**Tuning the band gap of CdTe (wurtzite) by thickness of a film with (11-20) faces**

I now ask what thickness of a film with (11-20) faces brings the band gap of CdTe (wurtzite) to 1.666 eV, allowing a tolerance of 0.020 eV. To find out, I carried out a series of PBEsol calculations in GPAW 26.7.0. Calculations are available only at the following settings: 6.9, 9.2, 11.5 and 13.8 Å.

I started the search at 13.8 Å, where the value comes out as 1.386 eV. I began at one end of the range of settings, and the result there was too low. All remaining candidates lie on the opposite side, so the second run uses 11.5 Å. It gives 1.507 eV. Since the last change brought the value closer but not close enough, I went further, to 9.2 Å, where the result is 1.672 eV. With 1.672 eV at 9.2 Å, the target is reached, after three runs in all.